Let's find which of 8 crystals of space group R-3m reaches a maximum zone-centre phonon frequency without LO shift of 2018.17 cm⁻¹, within 20.00 cm⁻¹. The maximum zone-centre phonon frequency without LO shift of each candidate comes from PBE in ABINIT, one at a time. The table gives the mean atomic mass for each candidate, which we have already.

| candidate | mean atomic mass (u) |
|---|---|
| Al4C3 | 20.57 |
| Li2BrCl | 32.31 |
| K5AuSb2 | 79.50 |
| KYS2 | 48.03 |
| AlAuO2 | 63.99 |
| ScInN2 | 46.95 |
| CaCN2 | 20.03 |
| BaMgS2 | 56.44 |

The choice is guided by earlier results for crystals of space group R-3m, in which a higher mean atomic mass mostly came with a lower maximum zone-centre phonon frequency without LO shift. First we calculate Al4C3. The result is 841.64 cm⁻¹. Too low. We go to a lower mean atomic mass and take CaCN2, whose mean atomic mass is 20.03 u. That gives 2020.60 cm⁻¹. This result falls within the tolerance, which makes this crystal the one being looked for.